Finding the share of In replaced by Al that gives In3AsP2 (Cm) a target lattice parameter c

At which share of In replaced by Al does the lattice parameter c of In3AsP2 (Cm) come to 9.9300 Å, within 0.0400 Å? This was determined from PBE calculations in CP2K 2026.2. Apart from 0, 33.3, 50, 83.3 and 100 %, no settings are accessible to the runs.

Starting at 50 %, the result is 9.7752 Å. Too low a value is obtained. To find the direction, a further run was made at 0 %, with a result of 10.1916 Å.

The linear estimate based on the last two points is about 31 %. Since 33.3 % is the nearest setting that can be used, it was run next and yields 9.9438 Å. The target of 9.9300 Å is thus met within tolerance, and the search stops here.

All runs described above are listed below in the order in which they were carried out.

\begin{tabular}{lr}
\hline
share replaced (\%) & c (Å) \\
\hline
50 & 9.7752 \\
0 & 10.1916 \\
33.3 & 9.9438 \\
\hline
\end{tabular}